# Adjustment of the mean nearest-neighbour distance of Si5Ge3C2 (I-4m2) by variation of biaxial strain in the (001) plane

Calculations with PBE in VASP 6.6.1 were used to establish at which biaxial strain in the (001) plane the mean nearest-neighbour distance of Si5Ge3C2 (I-4m2) comes to 2.1906 Å, with a tolerance of 0.0020 Å. The runs are restricted to the settings 0, +1, +2 and +3 %.

At 0 %, the first calculation yielded 2.1561 Å. As the result is too low and stretching a crystal usually moves its atoms apart, the search was moved accordingly. With +1 %, 2.1673 Å was obtained.

Joining the last two results by a straight line puts the target at roughly +3.1 %. At +3 %, the nearest available setting, the result was 2.1896 Å. The target of 2.1906 Å is thereby met within the tolerance, and the search was stopped.